## Adjusting share of Se replaced by S to reach a target mean nearest-neighbour distance in TiCrSe3 (single layer)

Calculations at the PBE level in VASP are used here to find at which share of Se replaced by S the mean nearest-neighbour distance of TiCrSe3 (single layer) equals 2.456 Å, within 0.020 Å. At present, the calculations can be carried out at 0, 16.7, 66.7, 83.3 and 100 % only.

At 16.7 %, the first result is 2.490 Å. Since the value is too high and a single run gives no direction, 66.7 % is tried next, with a result of 2.414 Å. The search ends without a setting that meets the tolerance. Results for the neighbouring settings 16.7 % and 66.7 % bracket 2.456 Å, yet both miss it. Closest is 16.7 %, with 2.490 Å, and linear interpolation places the target near 39 %.